The question here is which of 11 crystals of space group R-3m has a bulk modulus of 91 GPa, within 8 GPa. The bulk modulus is calculated one candidate at a time with PET-OMat-S in UPET 0.3.1.

For each candidate, the volume per atom is already known from previous calculations. The values are:

| candidate | volume per atom (Å³) |
|---|---|
| GaCo3SnS2 | 14.873 |
| Y4Se3 | 25.869 |
| Co3Ge2Se2 | 15.084 |
| K2PbBi3 | 36.914 |
| Sc3In2N5 | 12.120 |
| Ta4VC5 | 10.813 |
| Al5Ni2 | 14.176 |
| VGeN2 | 10.305 |
| Sc2Ga2InN5 | 11.147 |
| Ru3W2 | 14.845 |
| AuSbO2 | 17.747 |

The choice of candidates is guided by earlier results for crystals of space group R-3m, in which a larger volume per atom mostly came with a lower bulk modulus.

Starting with Ru3W2, we obtain a bulk modulus of 275 GPa. The result lies above the target. We therefore move to a larger volume per atom and calculate K2PbBi3 (36.914 Å³), which yields 26 GPa. To bring the value up, we go to a smaller volume per atom. The candidate Y4Se3, at 25.869 Å³, gives 65 GPa. Following a straight line through the last two results, the target should lie near a volume per atom of 18.506 Å³. The closest remaining candidate, AuSbO2 at 17.747 Å³, gives 93 GPa. The search is complete after four runs, with this crystal as the result.